PBE calculations in SIESTA are used to find the biaxial strain in the (001) plane at which HfTi2O5 (Cm) has a density of states near the Fermi level of 0.360 states/eV per atom, to within 0.006 states/eV per atom. Structures were relaxed beforehand with PBEsol. Calculations can be done at -2.4, -1.2, 0, +1.2 and +2.4 % only.

At 0 % the calculation gives 0.344 states/eV per atom. The value is below the target, and the direction is not yet known. Second run at +2.4 % gives 0.413 states/eV per atom. Runs at 0 % and +2.4 % enclose the target. The run at +1.2 % in between gives 0.375 states/eV per atom. The search ends without a match. 0 % and +1.2 % are neighbours among the available settings, and their results bracket 0.360 states/eV per atom without either falling within the tolerance. Closest is +1.2 %, with 0.375 states/eV per atom. Linear interpolation puts the target at about +0.6 %.